**Picking a crystal from crystals that contain aluminium by its band gap**

Goal: find which of 10 crystals that contain aluminium comes to a band gap of 1.32 eV, within 0.20 eV. I ran PBE in FLEUR MaX-R8.1, one candidate after another. Before these calculations, the structures had been relaxed with LDA.

The table below lists the mean atomic mass of each candidate, which was already known.

\begin{tabular}{lr}
\hline
candidate & mean atomic mass (u) \\
\hline
LaAlSi (I4\_1md) & 64.66 \\
Ti4TaNb2Al9 (Pmmm) & 50.07 \\
ScAlO3 (R-3) & 23.99 \\
Sc2AlInN4 (Pmmm) & 35.97 \\
Ga3AlN4 (Cm) & 36.52 \\
Al4CuRu (Cmmm) & 45.42 \\
Al3InSb4 (P-4m2) & 85.35 \\
La2MnAlO6 (P4/mmm) & 45.57 \\
TiNbAl6 (C2/m) & 37.83 \\
ScAlO3 (R32) & 23.99 \\
\hline
\end{tabular}

I chose the next candidate using a trend from earlier results for crystals that contain aluminium: where the mean atomic mass is higher, the band gap is mostly smaller.

The first candidate is Ga3AlN4, and its band gap comes out as 2.61 eV. To bring the value down I chose Ti4TaNb2Al9, with a higher mean atomic mass (50.07 u). It gives 0.00 eV. The linear estimate from the last two points gives a mean atomic mass of about 43.22 u. Of the remaining crystals, Al4CuRu comes closest at 45.42 u, with 0.00 eV. Since the result is below the target, I picked TiNbAl6, with a lower mean atomic mass of 37.83 u. Its result is 0.00 eV. After four runs, the search ends without a match. Going by the results so far and the rule I used to pick candidates, the crystal I am after should have a mean atomic mass between 36.52 u and 37.83 u, but none of the untried candidates falls in that range. The closest I got was Ga3AlN4, at 2.61 eV.